The question is at which thickness of a hydrogen-capped film with (10-10) faces the electron affinity of SiC (wurtzite) reaches 2.37 eV, within 0.03 eV. I answered it with PBE+D3(BJ) calculations in VASP 6.6.1. The atomic positions and cells were relaxed with PBE first, and the calculations here were run on those structures. For reference, the setup only allows runs at 5.4, 10.7, 16.1 and 21.4 Å.

First run: 10.7 Å, giving 2.19 eV.

That's too low, and from one run there's no telling which way to go, so the second run is at 5.4 Å. It gives 1.62 eV.

That went the wrong way, so the next setting is 16.1 Å, on the opposite side. It comes out at 2.38 eV.

Good enough, as it's inside the tolerance, and the search ends there.